## The effective electron mass of crystals that contain magnesium and the search for a specified value

Among 8 crystals that contain magnesium, one with an effective electron mass within 0.008 mₑ of 0.164 mₑ is sought. Calculations are performed with LDA in CP2K 2026.2 for a single candidate at a time. The calculations were performed on structures that had been relaxed with PBEsol beforehand. Earlier calculations provide the band gap for every candidate, as given in the following table.

<table>
<tr><th>candidate</th><th>structure</th><th>band gap (eV)</th></tr>
<tr><td>MgScGaO4</td><td>R3m</td><td>3.141</td></tr>
<tr><td>MgGeO3</td><td>C2/m</td><td>2.332</td></tr>
<tr><td>Mg4Zn3O7</td><td>R-3m</td><td>2.643</td></tr>
<tr><td>Mg3Hg3SeS5</td><td>P31m</td><td>0.469</td></tr>
<tr><td>MgZnSe2</td><td>R3m</td><td>1.399</td></tr>
<tr><td>Mg2SiGeN4</td><td>Pc</td><td>3.478</td></tr>
<tr><td>MgZn4O5</td><td>R3m</td><td>0.878</td></tr>
<tr><td>MgGa3InCdO8</td><td>R3m</td><td>1.808</td></tr>
</table>

Among crystals that contain magnesium, a larger band gap has in earlier results mostly gone with a larger effective electron mass, and the selection is guided accordingly.

1. The search begins with MgGeO3, which gives 0.295 mₑ.
2. The value is above the target. A smaller band gap is therefore sought, and MgZn4O5 (0.878 eV) is calculated next, giving 0.168 mₑ.

This result matches the target within the tolerance, so the crystal is the one being looked for. The search required two runs.